For AlN (wurtzite), the share of Al replaced by Ga is varied until the lattice parameter c is 5.1003 Å within 0.0100 Å. Each run is an r2SCAN calculation in VASP 6.6.1. Runs are possible only at 0, 25, 50, 75 and 100 %.

Run one is at 100 % and gives 5.1927 Å.

Result too high at the extreme setting used first. Only one side is left to try, starting with 50 %: 5.0937 Å. This is within the tolerance, so the search ends.